Finding the share of Si replaced by Ti that gives SiO2 (P3_121) a chosen lattice parameter c

This search looks for the share of Si replaced by Ti that gives SiO2 (P3_121) a lattice parameter c of 5.56 Å, to within 0.05 Å. Each run is a PET-OMAD-S calculation in UPET. The possible settings are 0, 33.3, 66.7 and 100 %. Values between them were not calculated.

The search starts at 0 %. This gives 5.45 Å. A result that is too low at an extreme setting leaves settings on one side only. The search therefore continued with 66.7 %. This run gave 6.04 Å. Since the target lies between the values at 0 % and 66.7 %, the next setting is 33.3 %. It yields 5.71 Å. The search ended without a suitable setting. The settings 0 % and 33.3 % are neighbours, and the target lies between their results. Neither result is within the tolerance. The closest is 0 %, with 5.45 Å. Linear interpolation places the target of 5.56 Å at about 14 %.